The question here is at which pressure the lattice parameter a of Ti4AlSiC2 (Pm) reaches 4.65 Å, within 0.01 Å. We answer it with calculations using PBE in SIESTA 5.4.2. Results can be looked up for the settings 0, 5, 10, 15 and 20 GPa, but not for any intermediate setting.

Starting at 0 GPa, we obtain 4.79 Å. Given that the value is too high and that pressure usually shortens the lattice parameters, the appropriate next setting is 10 GPa. It yields 4.69 Å. The last two runs, joined by a straight line, point to about 14.0 GPa. The nearest available setting is 15 GPa. It gives 4.65 Å. Since this is within the tolerance, the search is complete.